At which biaxial strain in the (001) plane does the strain normal to the plane of NbO2 (I4_1/amd) come to -0.98 %, within 0.10 %? We find out with PBEsol in Quantum ESPRESSO. The runs exist for -3, -1.5, +1.5 and +3 %, and for no other settings.

The search starts at -1.5 %, with a result of 0.49 %. Here a crystal that is stretched in a plane usually gets thinner across it. Our result is too high, so +3 % is the sensible next step. It yields -0.97 %. The result is within the tolerance, so no further run is needed.